# Matching a target entropy at 298 K across crystals of three elements

Among 12 crystals of three elements, we look for an entropy at 298 K of 32.93 J/(K·mol of atoms), within 0.50 J/(K·mol of atoms). One candidate at a time, LDA calculations in Quantum ESPRESSO 7.5 give the entropy at 298 K. Earlier calculations give the mean nearest-neighbour distance for every candidate, as the following table shows.

```
candidate     structure  mean nearest-neighbour distance (Å)
ZrSiO4         I4_1/amd                                 1.70
MgCdO2           P4/mmm                                 2.24
GaInAs2           P-4m2                                 2.49
Pb4SeS3           Pm-3m                                 2.95
AlInAs2           P-4m2                                 2.49
Sr4TeS3           Pm-3m                                 3.04
LiAlGe     half-Heusler                                 2.55
BaSr3O4           Pm-3m                                 2.59
SrCaS2           P4/mmm                                 2.87
Al2AsP            P-4m2                                 2.38
LaSc3As4          Pm-3m                                 2.79
Ca2SeS           P4/mmm                                 2.84
```

Earlier results for crystals of three elements show that those with a larger mean nearest-neighbour distance mostly have a higher entropy at 298 K. We use this to guide the choice.

First comes LiAlGe, with a result of 24.04 J/(K·mol of atoms). Too low, so we pick Pb4SeS3, with a larger mean nearest-neighbour distance of 2.95 Å, and get 45.71 J/(K·mol of atoms). From the last two points, a straight line gave about 2.71 Å for the mean nearest-neighbour distance at the target. LaSc3As4, with 2.79 Å, was nearest among those left and gave 32.62 J/(K·mol of atoms). That makes this crystal the one we want, and we stop here.